# Candidates from crystals of three elements with a target band gap

The aim is to find, among 11 crystals of three elements, one with a band gap of 0.72 eV, within 0.10 eV. Candidates are calculated one by one with MGGAC in VASP. Before these calculations, all structures were relaxed with r2SCAN.

Each candidate's mean atomic mass is available in advance, as listed here.

```
candidate          mean atomic mass (u)
Ge3Se4O2 (P1)                        63
GaInAs2 (P3m1)                       84
Al3Cu12Sn (P-6m2)                    60
YAgO2 (P6_3/mmc)                     57
Zn3Te2S (P3m1)                       81
Sc3AuRu2 (P4/mmm)                    89
AlCu12Sn3 (P-6m2)                    72
Ge3Te2Se (I4/mmm)                    92
Si3GeC4 (P3m1)                       26
TaPtSi (Pnma)                       135
TlAgS (Pnma)                        115
```

Earlier results for crystals of three elements show that those with a higher mean atomic mass mostly have a smaller band gap. This guides the choice. Starting with YAgO2 gives a band gap of 2.86 eV. Since the value is above the target, a candidate with a higher mean atomic mass follows: TlAgS, at 115 u. Result: 0.77 eV. This is the crystal that was looked for, after two runs.